Which of the crystals of space group P-3m1 has the wanted elastic constant C12

Among 9 crystals of space group P-3m1, which one has an elastic constant C12 of 50 GPa, within 6 GPa? PBE calculations in VASP 6.6.1 are run for one candidate at a time. From earlier calculations, the candidates have the following values of volume per atom.

```
candidate,volume per atom (Å³)
TiMoN2,9.903
Mg2SnSe3,23.341
Y2InN3,14.141
Ga2O3,11.753
AlInCu2O4,12.222
Sr2CaO3,16.447
ZnPb2Se3,26.187
AlInCu2S4,21.162
AlInCu2Se4,25.000
```

For crystals of space group P-3m1, earlier results indicate that the elastic constant C12 is mostly lower where the volume per atom is larger. The search uses this to decide which candidate to try.

Mg2SnSe3 is calculated first. It gives 35 GPa.

Below the target. A smaller volume per atom is needed, so AlInCu2S4 comes next, with 21.162 Å³. Its result is 34 GPa.

AlInCu2S4 goes against the rule of thumb. Its result is further from the target. The volume per atom alone does not decide. The search continues. Since the result is too low, we choose Sr2CaO3, whose volume per atom of 16.447 Å³ is smaller. The calculation gives 52 GPa.

This is the crystal searched for. The search ends.